I want to find which of 16 crystals of three elements has a maximum zone-centre phonon frequency without LO shift of 1456 cm⁻¹, within 30 cm⁻¹. I calculate the maximum zone-centre phonon frequency without LO shift one candidate at a time with SevenNet-0 in SevenNet 0.13.0. For each candidate the table gives the known mean atomic mass.

| candidate | structure | mean atomic mass (u) |
|---|---|---|
| W3Si4Ge2 | Fmm2 | 89.9 |
| HgSbTe2 | P-6m2 | 144.4 |
| GaFe6Sn | P4/mmm | 65.4 |
| WSnO5 | Amm2 | 54.6 |
| Gd2AuSn4 | P-4m2 | 140.9 |
| Fe7PdPt8 | Cmmm | 128.6 |
| TiMnCo | Imma | 53.9 |
| Hf2TeN2 | P-3m1 | 102.5 |
| FeNiPt | P3m1 | 103.2 |
| Zr3HfO8 | P2 | 48.3 |
| ZnNiTe2 | R3m | 94.8 |
| NbHN | Pmn2_1 | 36.0 |
| YSc2N3 | P-3m1 | 36.8 |
| NaIF2 | R-3m | 47.0 |
| Zn5CuO6 | P3m1 | 40.5 |
| PtRuO4 | Cmmm | 60.0 |

The choice is guided by earlier results for crystals of three elements, where a higher mean atomic mass has mostly come with a lower maximum zone-centre phonon frequency without LO shift.

1. My first calculation is for ZnNiTe2. The result is 176 cm⁻¹.
2. The result is too low. Next is NbHN, whose mean atomic mass is lower at 36.0 u, and it gives 1473 cm⁻¹.

NbHN meets the target with 1473 cm⁻¹, after two runs.